## Tuning the pressure of ZnSiP2 (chalcopyrite) by biaxial strain in the plane normal to [001]

We seek the biaxial strain in the plane normal to [001] for which the pressure of ZnSiP2 (chalcopyrite) equals −3.0 GPa within 0.2 GPa. The calculations are done with PBEsol using the unnamed plane-wave code. Calculations could be carried out at -0.9, -0.63, +0.58 and +3.72 % and at no other settings.

The starting point is +0.58 %. It gives −0.5 GPa. The result so far is too high. It is known that stretching a crystal lowers the pressure in it. The next run therefore uses +3.72 %. It gives −3.1 GPa. This is close enough to the target value of −3.0 GPa. The search therefore ends. By interpolation, the setting for exactly −3.0 GPa is about +3.599 %.